Which of these 13 crystals of four elements comes to a Debye temperature of 469.54 K within 20.00 K? Candidates are taken one at a time, with PET-OMAD-S calculations in UPET 0.3.1. The volume per atom of each candidate is known from earlier calculations:

| candidate | volume per atom (Å³) |
|---|---|
| TaWCN (P31m) | 10.52 |
| SrHfC3N6 (R3) | 15.93 |
| MgSiSbAs (I2_12_12_1) | 26.37 |
| TiMoCN (R3m) | 9.79 |
| TiAl3WSn (Fdd2) | 19.27 |
| HfTiTa2Si8 (Pm) | 14.72 |
| AlGa3InSb5 (R3m) | 29.83 |
| Cd4Te2SeS (Pm) | 30.17 |
| AlGaIn2N4 (P3m1) | 13.17 |
| ZrHfTiN3 (P3m1) | 10.84 |
| MgZnHgTe3 (P3m1) | 31.92 |
| Ti2Ru3MoSi3 (Amm2) | 13.93 |
| Mg2HgC3N6 (C2/m) | 11.74 |

Earlier results for crystals of four elements show that those with a larger volume per atom mostly have a lower Debye temperature, which guides the choice here.

We begin with HfTiTa2Si8. Its Debye temperature is calculated as 445.86 K.

Too low. Moving to a smaller volume per atom, we try Ti2Ru3MoSi3 (13.93 Å³), which gives 477.10 K.

This crystal meets the target of 469.54 K, so no further candidates need checking.